**Band gap of AlAs (zinc blende) and the shear strain between [001] and [110] required for a given value**

The task is to find the shear strain between [001] and [110] at which AlAs (zinc blende) has a band gap of 1.34 eV, to within 0.01 eV. The answer is sought through PBEsol calculations in FLEUR. All structures used here had first been relaxed with r2SCAN. Results can be obtained at 0, +1.5, +3 and +4.5 % and at no other setting.

The initial run is made at +1.5 % and gives 1.28 eV. The value falls short of the target. As one run does not reveal the direction, +4.5 % is tried next, giving 1.11 eV.

Drawing a straight line through the two latest results gives roughly +0.4 %. The run is made at 0 %, the nearest available, and returns 1.34 eV. That result lies within the tolerance, and the search is complete.